Mean nearest-neighbour distance across crystals of space group C222: finding a crystal with a set value

We are given 11 crystals of space group C222 and need one with a mean nearest-neighbour distance of 1.875 Å, to within 0.020 Å. Candidates are calculated one by one using PBE in VASP 6.6.1. We start from the mean atomic mass, which is known for all candidates:

```
candidate     mean atomic mass (u)
Ga6P5N                        48.9
GePb2O6                       64.8
HfSi2O6                       36.7
ZrTi3S8                       40.9
In6P5N                        71.5
TaNbV2O8                      42.0
TiTaSiC3                      48.8
Al6P5N                        27.6
MgZnCd3Te4Se                 101.6
Al3In3As4P2                   65.6
HfSiGe2O8                     40.0
```

Since earlier results for crystals of space group C222 show that a higher mean atomic mass mostly comes with a larger mean nearest-neighbour distance, the mean atomic mass serves as a guide.

A first calculation on HfSi2O6 returns 1.664 Å.

Too low, then. Next is Ga6P5N, whose mean atomic mass of 48.9 u is higher, and it yields 2.236 Å.

The last two results, joined by a straight line, point to a mean atomic mass of about 41.2 u. Nearest among those left is ZrTi3S8 (40.9 u), which yields 2.422 Å.

The value for ZrTi3S8 went the wrong way, which shows that mean atomic mass alone does not decide the outcome. We go on. To bring the result down, the search picks a crystal with a lower mean atomic mass: HfSiGe2O8 (40.0 u). It gives 1.876 Å.

Here we have found the crystal in question, and no further run is needed.